**Setting the minimum direct gap of ZrHfO4 (Cmmm) by strain along [100] under uniaxial stress**

Which strain along [100] under uniaxial stress gives ZrHfO4 (Cmmm) a minimum direct gap of 3.56 eV? A deviation of up to 0.01 eV is accepted. The minimum direct gap is calculated with PBEsol in VASP 6.6.1. The choice of setting is limited to 0, +1, +2 and +3 %.

The first setting tried is 0 %. It yields 3.61 eV. The value from the first run is too high. That run used an extreme setting, so every remaining setting lies on one side. We try +2 % next and get 3.50 eV. The linear estimate from the last two runs is about +0.9 %. We take +1 %, the nearest available, and obtain 3.56 eV. The target is 3.56 eV, and this result lies within the tolerance. We stop here.

Here are all the runs, in the order they were done.

| strain (%) | minimum direct gap (eV) |
|---|---|
| 0 | 3.61 |
| 2 | 3.50 |
| 1 | 3.56 |